### Choice of the strain along [0001] under uniaxial stress for a prescribed density of MgScGaO4 (R3m)

The target is a density of 4.089 g/cm³ ± 0.004 g/cm³ for MgScGaO4 (R3m). The strain along [0001] under uniaxial stress is varied and each setting is evaluated with PET-OMat-S in UPET. Calculations are available only at the following settings: 0, +1.5, +3 and +4.5 %.

Starting at 0 %, the calculation returns 4.145 g/cm³. The result so far is too high. Given that stretching a crystal usually lowers its density, +1.5 % is chosen next and yields 4.117 g/cm³.

From a straight line through the last two runs, the target lies at about +3.0 %. The run at +3 %, the closest available setting, gives 4.090 g/cm³. This agrees with the target within the tolerance. The search ends after three runs.